Among 14 crystals that contain gallium, we look for a minimum direct gap of 1.709 eV, to within 0.060 eV, running PBEsol in VASP for one candidate after another.

The table below lists the mean atomic mass of each candidate, which is already known.

```
candidate,structure,mean atomic mass (u)
Al2Ga2SbAs3,Pm,67
Al5GaP6,Pm,33
ScGaIn2N4,I-4,50
Sc2AlGaN4,Cm,30
GaIn2N3,I4/mmm,57
AlGa4AsP4,Imm2,50
Zn2GaAgS4,Pmn2_1,55
Al4Ga4SbP7,Pm,45
GaAlN2,C2,31
YGaO3,R32,41
ScGa2InN4,R3m,44
Al3Ga2Sb2As3,Cm,69
Ga4C3,R-3m,45
Ga3P2N,Cmc2_1,48
```

For crystals that contain gallium, a higher mean atomic mass has mostly gone with a smaller minimum direct gap in earlier results. The choice is guided by that.

1. First up: GaIn2N3, with a minimum direct gap of 0.958 eV.
2. With the value too low, ScGa2InN4 is tried next for its lower mean atomic mass of 44 u. Result: 1.683 eV.

That matches the target of 1.709 eV, so this is the crystal the search was looking for. Total: two runs.